One candidate at a time, PBE calculations in CP2K give the density of 11 crystals that contain boron until one reaches 4.948 g/cm³, within 0.200 g/cm³.

Known in advance, the mean atomic mass of each candidate is listed below:

```
candidate	structure	mean atomic mass (u)
InBSeF4	F-43m	40.08
AuBO2	P3m1	59.94
BN	NiAs type	12.41
YRe2SiB	Cmcm	100.04
ZrB2	P6/mmm	37.61
In2BSb2P	Imm2	85.82
Sc3B5As8	Pm	49.27
AlB2Sb3	Imm2	68.98
Ba3GeSnB6O16	P1	34.23
MnFeB	Fmmm	40.53
MoB2	P6_3/mmc	39.19
```

Among crystals that contain boron, those with a higher mean atomic mass mostly have a higher density, according to earlier results. The choice follows that. Starting with YRe2SiB gives 10.297 g/cm³. The last result is above the target, so the search moves to a lower mean atomic mass. ZrB2, with 37.61 u, gives 6.040 g/cm³. Linear estimate from the last two results: a mean atomic mass near 21.60 u. Of the remaining candidates, BN, at 12.41 u, comes nearest. Result: 3.765 g/cm³. The last two points suggest, on a straight line, a mean atomic mass of about 25.51 u. With 34.23 u, Ba3GeSnB6O16 is the closest remaining choice, giving 4.423 g/cm³. The search ends without a match. Judging by the results so far and the rule behind the search, the wanted crystal should have a mean atomic mass between 34.23 u and 37.61 u. None of the untried candidates falls in that range. The closest result was that of Ba3GeSnB6O16, at 4.423 g/cm³.